Our aim is to tune the pressure until the density of Re (hcp) equals 21.76 g/cm³ within 0.03 g/cm³, with every step computed using PET-OMAD-S in UPET. Runs can be made at 0, 2, 4, 6 and 8 GPa, but not at values in between or beyond these.

At 0 GPa, the initial run gives a value of 21.24 g/cm³.

The result up to this point is too low. It is known that pressure raises the density, so the setting has to be shifted accordingly, and with 2 GPa the calculation gives 21.37 g/cm³.

Drawing a straight line through the two latest results, we expect the target near 8.0 GPa. We therefore run at 8 GPa, the closest setting available, and obtain 21.76 g/cm³.

The result is close enough to the target value of 21.76 g/cm³ to fall within the tolerance, and the search is complete after three runs.